Which of the 11 crystals of space group Pmmn reaches a density of 1.87 g/cm³, within 0.20 g/cm³, follows from calculations with PBE in the unnamed code, run for one candidate at a time. The candidates and their known mean atomic masses are as follows.

| candidate | mean atomic mass (u) |
|---|---|
| Cd3C | 87 |
| TiO3 | 24 |
| ZnSe3 | 76 |
| ZnO | 41 |
| TaNbO | 97 |
| InSb | 118 |
| KScSe2 | 60 |
| SiF | 24 |
| Zr2PdSi4Ge | 59 |
| AlCl | 31 |
| InCuO | 65 |

In earlier results for crystals of space group Pmmn, the density is mostly higher when the mean atomic mass is higher. The candidates are chosen with this in mind.

The first result, for Zr2PdSi4Ge, is 5.68 g/cm³.

The value is too high, so SiF, with a lower mean atomic mass of 24 u, comes next and gives 1.79 g/cm³.

This crystal meets the target of 1.87 g/cm³, so no further candidate follows.